### Solving for the biaxial strain in the (0001) plane at which ScGaAu (P6_3mc) reaches a target mean nearest-neighbour distance

Task: find the biaxial strain in the (0001) plane that brings the mean nearest-neighbour distance of ScGaAu (P6_3mc) to 2.7201 Å. The result may deviate by 0.0030 Å. We compute with PBE in GPAW. The search is limited to the settings -1.6, -0.8, 0, +0.8 and +1.6 %.

First run: at +0.8 %, the value is 2.7311 Å. The value so far is too high. We know that stretching a crystal usually moves its atoms apart. The next setting is therefore 0 %. It gives 2.7140 Å. The settings 0 % and +0.8 % are neighbours. The target 2.7201 Å lies between their results. Neither result is within the tolerance. The closest is 0 %, with 2.7140 Å. A straight line between the two results reaches the target at about +0.29 %.